Target: an ionisation energy of 5.751 eV ± 0.010 eV for BeTe (zinc blende). The setting varied is thickness of a film with (110) faces, and each run is an HSE06 calculation in VASP 6.6.1. All structures were relaxed with PBEsol in an earlier step, and were not relaxed again for these calculations. The available settings are limited to 6, 7.9, 9.9 and 11.9 Å.

The search begins at 11.9 Å, which yields 5.717 eV.

An undershoot at the very first run, which used the outermost setting, leaves a single direction open. Moving one step in that direction, to 7.9 Å, gives 5.807 eV.

Since the results at 7.9 Å and 11.9 Å bracket the target, the next run is at 9.9 Å, which gives 5.750 eV.

This meets the target within the tolerance, and the search finished after three runs.